At which biaxial strain in the (001) plane does VW3 (Cmmm) have a volume per atom of 15.559 Å³, within 0.020 Å³? We answer this question with PET-MAD-S 1.6 calculations in UPET 0.3.1. Our runs are limited to the settings -1, -0.5, 0, +0.5 and +1 %.

We start at 0 % and obtain 15.373 Å³. So far the result is too low. We know that stretching a crystal usually gives it more volume. This points to +0.5 %, which yields 15.466 Å³.

From a linear estimate based on the last two runs, we expect the target near +1.00 %. We run at +1 %, the closest available setting, and obtain 15.561 Å³. The result falls within the tolerance, so no further run is needed.

The following table summarises each run of this search in the order it takes place.

| strain (%) | volume per atom (Å³) |
|---|---|
| 0 | 15.373 |
| 0.5 | 15.466 |
| 1 | 15.561 |